### Matching a required degree of spin polarisation near the Fermi level within a set of crystals that contain carbon

For 14 crystals that contain carbon, the aim is to find one with a degree of spin polarisation near the Fermi level of 12 % (tolerance 3 %). The degree of spin polarisation near the Fermi level was obtained one candidate at a time, using PBE in the unnamed code. The known values of mean atomic mass for all candidates are given in the following table.

| candidate | structure | mean atomic mass (u) |
|---|---|---|
| Al2Fe6C | P4/mmm | 44.56 |
| Co3HgC | Pm-3m | 77.88 |
| Pr3InC | Pm-3m | 109.91 |
| Fe8CN | Fm-3m | 47.28 |
| HfVCr4C4 | C2/m | 48.55 |
| Pr3GaC | Pm-3m | 100.89 |
| GaFe3C | Pm-3m | 49.85 |
| Pr3ZnC | Pm-3m | 100.02 |
| TaCrC2 | P4/mmm | 64.24 |
| Mn3Zn2Cr3C2 | P-4m2 | 47.56 |
| TaVCN | Pmm2 | 64.48 |
| V2Si3C5 | P3m1 | 24.62 |
| ErNbInC | P6_3mc | 96.75 |
| Ca3TiAs2C | P-6m2 | 47.14 |

Since earlier results for crystals that contain carbon show that a higher degree of spin polarisation near the Fermi level is mostly found together with a higher mean atomic mass, the candidates were chosen accordingly.

Pr3ZnC was calculated first and gives 75 %.

The value is too high. A candidate with a lower mean atomic mass, Al2Fe6C at 44.56 u, was calculated next and yields 65 %.

Too high a value is obtained, so the search moves to a lower mean atomic mass. V2Si3C5, at 24.62 u, gives 15 %.

The result lies within tolerance, so this is the crystal being searched for.